To find the biaxial strain in the (0001) plane at which B2PN (P3m1) attains a density of 3.017 g/cm³, within 0.008 g/cm³, we performed a series of GFN1-xTB calculations with tblite 0.8.0. Since runs are possible only at -1.5, -0.75, 0, +0.75 and +1.5 %, the answer is restricted to these values.

The search started from +0.75 %, which gives a value of 3.043 g/cm³.
It is known that stretching a crystal usually lowers its density. As the current result was too high, this pointed to +1.5 % as the next setting, and the run there gave 3.003 g/cm³.
The target of 3.017 g/cm³ falls between the results obtained at +0.75 % and +1.5 %, which are neighbours among the available settings. Neither result is within the tolerance, however, and the search therefore found no setting. The closest is +1.5 %, which gave 3.003 g/cm³, while linear interpolation puts the crossing at about +1.24 %.